Which biaxial strain in the (001) plane gives BaPd2BiSb (Pmm2) an in-plane stress of 1.90 GPa, within 0.20 GPa? We answer this with PBE calculations in the unnamed code. Here the calculation accepts only a few settings, namely -2.4, -1.2, +1.2 and +2.4 %.

At +1.2 %, our first run yields 0.93 GPa.
The last value is too low, and more stretching needs more tensile stress. So we step to +2.4 %, where the calculation returns 1.83 GPa.
We are now within the tolerance, so no further run is needed. The search takes two runs in total.